This section describes a search: at which pressure does the mean nearest-neighbour distance of Ni3Ge (Cu3Au type) come to 2.4653 Å, within 0.0020 Å? The calculations were done with PBEsol, using VASP. We can run the calculation at 0, 4, 8 and 12 GPa, and at no other setting.

At 0 GPa, the first calculation gives 2.4931 Å. The result so far is too high, and pressure usually brings the atoms closer together. On that basis the search continues with 8 GPa, which returns 2.4651 Å. With this result inside the tolerance, the search is complete. It took two runs in total. An interpolation between the runs suggests that exactly 2.4653 Å lies at about 7.94 GPa.